### Volume per atom of W4Te3Se5 (Cm) as a function of strain along [010] under uniaxial stress

We sought the strain along [010] under uniaxial stress at which the volume per atom of W4Te3Se5 (Cm) reaches 22.99 Å³ within 0.02 Å³, using rev-vdW-DF2 calculations in VASP 6.6.1. Calculations are available only at the following settings: 0, +1.2, +2.4 and +3.6 %.

The search started at 0 % with a result of 22.52 Å³. Because stretching a crystal usually gives it more volume, a value that is too low indicates on which side the target lies. The next run was therefore made at +1.2 % and yielded 22.69 Å³.

From a linear estimate based on the last two runs, the target should be reached near +3.3 %. The run at +3.6 %, the nearest available setting, gives 22.99 Å³. This lies within the tolerance of the target value, and the search therefore stops here.